## Finding the pressure at which SrRuO3 (cubic perovskite) has the desired volume per atom

For SrRuO3 (cubic perovskite), the pressure is sought at which the volume per atom equals 11.649 Å³ to within 0.020 Å³. The calculations use PBEsol in Quantum ESPRESSO 7.5. The available settings are limited to 0, 2.5, 5 and 7.5 GPa, and no runs can be made at other values.

At 0 GPa, the first calculation yields 11.965 Å³.

As pressure lowers the volume per atom, and the present result is too high, the setting 5 GPa lies on the appropriate side. Its run gives 11.649 Å³.

The target is 11.649 Å³, and this result falls within the tolerance. The search ends after two runs.